**Which biaxial strain in the (10-10) plane brings Hf3Al3C5 (P6_3/mmc) to the target volume per atom?**

We want the biaxial strain in the (10-10) plane that brings the volume per atom of Hf3Al3C5 (P6_3/mmc) to 12.001 Å³, allowing 0.030 Å³ either way. Calculations with r2SCAN in VASP 6.6.1 settle this. Calculations are only available at the following settings: -1, 0, +1 and +2 %.

The first run, at 0 %, gives 11.825 Å³.

With the value too low at this point, the physics helps: stretching a crystal usually gives it more volume. Following that, the next setting is +1 %, which gave 12.007 Å³.

That is within the tolerance, so the search stops here.

Between the runs, an interpolation puts exactly 12.001 Å³ at roughly +0.97 %.